Selecting from crystals that contain aluminium by formation energy

The aim was to find, among 12 crystals that contain aluminium, a crystal with a formation energy of -1.31 eV/atom within 0.06 eV/atom. Calculations used PET-OMAD-S+D3(BJ) in UPET, one candidate after another.

We list below the volume per atom of each candidate. The values come from earlier calculations.

```
candidate	volume per atom (Å³)
Sc2AlInN4 (Cm)	10.6
Al2SeS (R3m)	21.8
Al2Ga3As2P3 (R3m)	20.6
Al2In4B2Sb3As5 (C2)	23.9
AlInBiP (Pm)	27.2
Sc5AlN6 (P-6m2)	12.4
ScAl2GaN4 (R3m)	9.1
AlIn2As3 (C222_1)	25.5
AlGa2N3 (P3m1)	10.9
AlGaInSb3 (Cm)	29.6
Al2BSbAs2 (I-4m2)	20.8
AlGa2B3N6 (P-6)	11.8
```

Among crystals that contain aluminium, a larger volume per atom mostly goes with a higher formation energy, according to earlier results. This trend guided the search. The first candidate is Al2Ga3As2P3. Its formation energy is -0.37 eV/atom. The result exceeds the target. AlGa2N3, with its smaller volume per atom of 10.9 Å³, gives -0.97 eV/atom. The value is too high. The next candidate, ScAl2GaN4, has a smaller volume per atom of 9.1 Å³ and gives -1.33 eV/atom. ScAl2GaN4 gives -1.33 eV/atom, which meets the target of -1.31 eV/atom. In total we made three runs.